The problem is to find the biaxial strain in the (001) plane at which the volume per atom of ScGaSiGeO7 (P1) reaches 11.212 Å³, within 0.030 Å³. Calculations with r2SCAN in the unnamed plane-wave code are used to answer it. Calculations are available only at the following settings: -3, -2, -1 and 0 %.

At 0 %, the initial run gives 11.261 Å³. We know from physics that stretching a crystal usually gives it more volume. With the present value too high, the appropriate next setting is −2 %, and the calculation there gives 11.002 Å³. The target lies between the results at −2 % and 0 %. We therefore try −1 %, which lies between them, and obtain 11.131 Å³. The settings −1 % and 0 % are neighbours, and their results bracket the target of 11.212 Å³. Neither result, however, lies within the tolerance. The closer of the two is 0 %, with 11.261 Å³. A straight line between the two results reaches the target at about −0.4 %.